A crystal with a chosen band gap among crystals of space group P-1 that contain oxygen

The question was which of 8 crystals of space group P-1 that contain oxygen comes to a band gap of 3.9 eV, within 0.1 eV. I calculated the band gap one candidate at a time with mBJ in VASP. The geometries come from an earlier relaxation with PBEsol, not from these calculations.

For every candidate the mean atomic mass was already available, as the table below shows.

| candidate | mean atomic mass (u) |
|---|---|
| Al2SiO5 | 20.26 |
| Hf2SiSnO8 | 52.65 |
| Ag4TeO5 | 63.91 |
| Na4GeO4 | 25.40 |
| Si2GeSnO8 | 31.29 |
| Na4SnO4 | 30.52 |
| Na4PbO4 | 40.35 |
| Na2ZnSnO4 | 36.76 |

In earlier results for crystals of space group P-1 that contain oxygen, the ones with a higher mean atomic mass mostly have a smaller band gap, so I picked candidates with that in mind.

1. For Na4GeO4, the first one I calculated, the result was 6.4 eV.
2. To bring the value down, the next candidate needed a higher mean atomic mass, so I took Na2ZnSnO4 (36.76 u), which gave 3.8 eV.

That makes this crystal the one being looked for, and the search stops here.